At which pressure does the maximum zone-centre phonon frequency without LO shift of AlInAs2 (R3m) reach 351.39 cm⁻¹, within 2.00 cm⁻¹? MACE-MPA-0 calculations in MACE 0.3.16 are used to find out. Runs are available only at 0, 2, 4 and 8 GPa.

A first calculation at 0 GPa yields 338.11 cm⁻¹.

The first result, obtained at the outermost setting, is under the target. All remaining settings therefore lie in one direction, and the next run, with 2 GPa, gives 350.64 cm⁻¹. Result: 2 GPa, with 350.64 cm⁻¹, meets the target of 351.39 cm⁻¹.